**Adjusting strain along [0001] under uniaxial stress to reach a target transverse strain for Cr3Mo3Si2 (R32)**

The aim is to find the strain along [0001] under uniaxial stress at which the transverse strain of Cr3Mo3Si2 (R32) reaches 0.471 %, within 0.090 %. This is determined with PBEsol calculations in VASP. Runs are available at -3, -1.5, +1.5 and +3 % and at no intermediate or further settings.

A first run at +1.5 % results in −0.415 %.

The result so far is too low. Since a crystal that is stretched in one direction usually shrinks across it, the next run used −3 %, which gave 0.895 %.

A straight line through the last two runs reaches the target at about −1.5 %. The nearest available setting is −1.5 %, which gives 0.435 %.

With 0.435 % at −1.5 %, the target is met after three runs.

The table below lists all runs described above in the order in which they were carried out.

| strain (%) | transverse strain (%) |
|---|---|
| 1.5 | −0.415 |
| −3 | 0.895 |
| −1.5 | 0.435 |